The objective was a width of the top valence band of 3.2 eV (tolerance 0.1 eV) for PbSe (rock salt), adjusted through the pressure. Runs were done in the unnamed code with PBE. Only the settings -1, 0, 1.8 and 4.2 GPa were available for runs.

Run one was done at 0 GPa and gave 2.9 eV.

The result fell short of the target, and a single run did not show which way to go. A second run at 1.8 GPa gave 3.2 eV. That value lay within the tolerance, and the search was closed.